# Finding the biaxial strain in the (001) plane at which V3O5 (C2/c) reaches a target maximum atomic spin moment

This section determines which biaxial strain in the (001) plane brings the maximum atomic spin moment of V3O5 (C2/c) to 1.282 μB within 0.010 μB, using LDA in SIESTA. The structures were taken from an earlier relaxation with PBEsol. Calculations are available only at -3, -2, -1 and 0 %.

The initial run is made at 0 % and gives 1.544 μB.

A value that is too high at the extreme setting of the range leaves only one direction open. The search continued with -1 % and obtained 1.477 μB.

This moved toward the target without reaching it. Continuing in the same direction to -3 % gives 1.282 μB.

With this result inside the tolerance, the search is complete.

For reference, the runs described above are listed below in the sequence in which they were made.

| strain (%) | max. spin moment of an atom (μB) |
|---|---|
| 0 | 1.544 |
| -1 | 1.477 |
| -3 | 1.282 |